The question is at which biaxial strain in the (001) plane the volume per atom of SrCoO3 (cubic perovskite) reaches 11.52 Å³, within 0.01 Å³. I answered it with PET-OMat-S calculations in UPET. Calculations can only be done at -2.4, -1.6, -0.8 and 0 %.

I started at -0.8 %, which gives 11.47 Å³.
So far the value is too low. The next setting follows from the fact that stretching a crystal usually gives it more volume, which points to 0 %. Its result is 11.52 Å³.
That is within the tolerance, so the search stops here.